Which of these 9 crystals of space group Pm has an effective electron mass of 0.47 mₑ, within 0.02 mₑ? We'll check them one by one, using PBE in GPAW.

We already know the band gap of each candidate from earlier calculations. Here they are.

| candidate | band gap (eV) |
|---|---|
| Sc2BiSbTe4Se2 | 0.396 |
| Zn8Te5Se2S | 0.564 |
| Zr2Si2GeSnN8 | 1.854 |
| Ga2In2SeS3 | 1.623 |
| K4Si9Sn3P12 | 0.891 |
| Zn3CdTe3S | 0.714 |
| KLiTe2H2 | 2.313 |
| CsK3Ag2BiSb | 0.869 |
| Al3SbAs2 | 0.913 |

We look at earlier results for crystals of space group Pm. Those with a larger band gap mostly show a larger effective electron mass. So we choose with that in mind.

We start with Zn8Te5Se2S. Its effective electron mass comes out at 0.09 mₑ.

That's below the target. We go for a larger band gap: Zr2Si2GeSnN8, with 1.854 eV. Result: 0.61 mₑ.

A linear estimate from the last two results says: band gap near 1.507 eV. The nearest candidate left is Ga2In2SeS3, with 1.623 eV. Result: 0.48 mₑ.

So this is the crystal we were looking for.